For Al2GaInO6 (R3), the density depends on the biaxial strain in the (0001) plane. The aim is to find the setting that gives 5.75 g/cm³ within a tolerance of 0.01 g/cm³, and MACE-MPA-0 calculations in MACE are used for this. Calculations can be carried out at the following settings only: -3.6, -2.4, -1.2 and 0 %.

A starting value of 5.57 g/cm³ is obtained at 0 %.

It is known that stretching a crystal usually lowers its density. With the current value too low, the setting is therefore moved to −2.4 %, and 5.75 g/cm³ is obtained.

Since this lies within the tolerance, no further run is needed.